Crystals that contain copper: selection by formation energy

Question: which of 9 crystals that contain copper has a formation energy of −0.13 eV/atom, within 0.01 eV/atom? The formation energy is calculated with SevenNet-0 in SevenNet 0.13.0, one candidate at a time.

Each candidate's mean nearest-neighbour distance, as found in earlier calculations, is given in the table.

| candidate | structure | mean nearest-neighbour distance (Å) |
|---|---|---|
| CuAg2Mo2 | I4mm | 2.6728 |
| ZnCuO2 | F-43m | 1.9760 |
| Zn4Cu4AsP3 | P-43m | 2.4679 |
| ZrCdCu2 | Heusler | 2.7749 |
| NiCu7Ag2Pt2 | Pmmm | 2.5964 |
| Al2Cu | antifluorite | 2.4976 |
| TiCu | P4/nmm | 2.5971 |
| AlCu4Si | P-6m2 | 2.4282 |
| CsVCuN2 | P-4m2 | 2.1847 |

For crystals that contain copper, a larger mean nearest-neighbour distance has mostly gone with a higher formation energy in earlier results, and the choice follows this.

For Al2Cu, the first candidate, the formation energy is −0.20 eV/atom.

To raise the result, the next crystal has a larger mean nearest-neighbour distance: TiCu, 2.5971 Å, giving −0.17 eV/atom.

Drawing a straight line through the last two results gives a mean nearest-neighbour distance of about 2.7298 Å. The closest remaining crystal is ZrCdCu2, at 2.7749 Å, with −0.13 eV/atom.

ZrCdCu2 meets the target of −0.13 eV/atom with −0.13 eV/atom, after three runs.